A search over the biaxial strain in the (100) plane for a target density of CoNiPt2 (Cmmm)

This search targets a density of 16.057 g/cm³ (within 0.020 g/cm³) for CoNiPt2 (Cmmm) by varying the biaxial strain in the (100) plane. All runs use PBEsol in GPAW 26.7.0. Calculations were feasible at -0.75, 0, +0.75 and +1.5 % and at no other setting.

I begin at 0 %, where I find 16.367 g/cm³. At this point my result was too high. It is known that stretching a crystal usually lowers its density, so the next setting I chose was +1.5 %, and it yielded 16.058 g/cm³. This is close enough to 16.057 g/cm³ to meet the tolerance, and I stopped there.